We want the share of Si replaced by Ge that brings the volume per atom of HfCo2Si2 (I4/mmm) to 13.899 Å³. A deviation of up to 0.050 Å³ is accepted. The runs use r2SCAN, in the unnamed code. Bear in mind that the runs are limited to 0, 25, 50, 75 and 100 %.

At 25 %, the starting point, the value is 13.336 Å³. The result lies below the target, and one run gives no direction. So we also run at 0 %, which gives 13.068 Å³.

A linear estimate from the last two points puts the target near 78 %. We run at 75 %, the closest setting on offer, and get 13.887 Å³. The result falls within the tolerance. No further runs are needed.